## Finding the shear strain between [001] and [110] that gives Pb4Te2SeS (P4/mmm) the wanted band gap

Question: which shear strain between [001] and [110] brings the band gap of Pb4Te2SeS (P4/mmm) to 0.294 eV, within 0.006 eV? We use r2SCAN calculations in VASP to find out. You can run the calculation at 0, +1.5, +3 and +4.5 %, but at no other setting.

Run 1 is at 0 %. We get 0.316 eV. Our first run took an end setting. The value came out too high. So we can only move in one direction. We try +1.5 % and get 0.306 eV.

From the last two runs, a straight line points to about +3.3 %. We use +3 %, the nearest available setting. The result is 0.274 eV. The target 0.294 eV lies between the results for +1.5 % and +3 %. These two settings are neighbours. Neither result is within the tolerance. The closest is +1.5 %, with 0.306 eV. A straight line between the two results reaches the target at about +2.1 %.